A target density among crystals of space group I-4 that contain oxygen

We calculate the density of 10 crystals of space group I-4 that contain oxygen one by one with PET-MAD-S 1.6 in UPET until one reaches 7.228 g/cm³ within 0.200 g/cm³.

The mean atomic mass of each candidate is already known and appears in the following table.

```
candidate  mean atomic mass (u)
AlPO4                     20.33
ZrHfGe2O8                 45.25
CsLiTeO4                  47.35
BeSO4                     17.51
CdSO4                     34.74
BaSrW2O8                  60.05
GaPO4                     27.45
HfGe2SnO8                 47.54
MgSO4                     20.06
BPO4                      17.63
```

The choice follows a trend from earlier results for crystals of space group I-4 that contain oxygen: where the mean atomic mass is higher, the density is mostly higher as well.

We calculate BPO4 first and obtain 2.770 g/cm³. Since the result is too low, the next candidate has a higher mean atomic mass. We choose HfGe2SnO8 (47.54 u) and obtain 7.640 g/cm³. From a linear estimate through the last two results, the target lies at a mean atomic mass of about 45.01 u. The closest remaining crystal, ZrHfGe2O8 (45.25 u), gives 7.234 g/cm³. This crystal meets the target of 7.228 g/cm³, and the search stops.